## A crystal with the wanted elastic constant C11 among crystals that contain rubidium

The aim is to find, among 11 crystals that contain rubidium, one with an elastic constant C11 of 21 GPa, within 2 GPa. We calculate the elastic constant C11 for one candidate at a time with PET-OMat-S in UPET 0.3.1.

Here is the volume per atom for each candidate, taken from earlier calculations.

| candidate | structure | volume per atom (Å³) |
|---|---|---|
| Rb4CuAsBr3 | P-6m2 | 43.83 |
| RbKSr6 | P-6m2 | 59.59 |
| Cs2RbGa9 | I-4m2 | 26.77 |
| RbLiSe | P4/nmm | 27.24 |
| RbKCd2F6 | Fm-3m | 18.05 |
| RbNdMgHg | F-43m | 33.43 |
| RbBiSe2 | R-3m | 33.04 |
| Rb4MoSe4 | P-43m | 38.34 |
| Rb6AsP | P-6m2 | 43.72 |
| Rb2Mg2BiSb | P4mm | 36.02 |
| Rb2K2PCl | R-3m | 43.45 |

The choice is guided by earlier results for crystals that contain rubidium, where the elastic constant C11 is mostly lower when the volume per atom is larger. First up is Rb4CuAsBr3. Its elastic constant C11 comes out at 13 GPa. The result is below the target, so the next candidate should have a smaller volume per atom. Rb4MoSe4, with 38.34 Å³, comes out at 26 GPa. A straight line through the last two results puts the target at a volume per atom of about 40.45 Å³. Of the crystals left, Rb2K2PCl comes nearest (43.45 Å³) and gives 18 GPa. This search comes up empty. The results from three runs and the selection rule put the wanted volume per atom between 38.34 Å³ and 43.45 Å³, and no remaining candidate has a value in that span. For reference, the closest was Rb2K2PCl at 18 GPa.